### Screening of crystals of space group R-3c for a prescribed band gap

Objective: identify which of 11 crystals of space group R-3c has a band gap of 5.78 eV, within 0.20 eV. The band gap is calculated for one candidate at a time with HSE06 in VASP 6.6.1. Prior to these calculations, all structures were relaxed with PBEsol. Candidates and their known mean atomic mass:

<table>
<tr><th>candidate</th><th>mean atomic mass (u)</th></tr>
<tr><td>Bi2O3</td><td>93.19</td></tr>
<tr><td>LaScO3</td><td>46.37</td></tr>
<tr><td>LaCrO3</td><td>47.78</td></tr>
<tr><td>LiTaO3</td><td>47.18</td></tr>
<tr><td>GaF3</td><td>31.68</td></tr>
<tr><td>InF3</td><td>42.95</td></tr>
<tr><td>TaCuO3</td><td>58.50</td></tr>
<tr><td>Sc2O3</td><td>27.58</td></tr>
<tr><td>AlF3</td><td>20.99</td></tr>
<tr><td>AlH3</td><td>7.50</td></tr>
<tr><td>NaNO3</td><td>17.00</td></tr>
</table>

Selection rule, valid for crystals of space group R-3c: a higher mean atomic mass mostly indicates a smaller band gap, according to earlier results.

1. Candidate 1: AlF3. Calculated band gap: 10.31 eV.
2. Above target. Selecting a higher mean atomic mass: TaCuO3, mean atomic mass 58.50 u, result 2.01 eV.
3. Joining the last two results by a straight line gives a mean atomic mass of about 41.46 u for the target. The closest candidate left is InF3, at 42.95 u, which yields 6.38 eV.
4. Linear estimate: target at mean atomic mass ≈ 45.09 u. Nearest remaining candidate: LaScO3, mean atomic mass 46.37 u. Result: 5.84 eV.

This crystal meets the criterion, which concludes the search.